For MgSe (zinc blende), we vary the biaxial strain in the (001) plane until the mean nearest-neighbour distance matches 2.5494 Å within 0.0010 Å. All runs use LDA in the unnamed code. The available settings are limited to -3, -1.5, 0, +1.5 and +3 %.

At 0 %, the first calculation yields 2.5429 Å. The current value is too low. Since stretching a crystal usually moves its atoms apart, the next run uses +3 % and gives 2.5560 Å.

From a straight line through the two most recent runs, the target lies at roughly +1.5 %. At +1.5 %, the closest available setting, we find 2.5497 Å. This value is within the tolerance, which ends the search.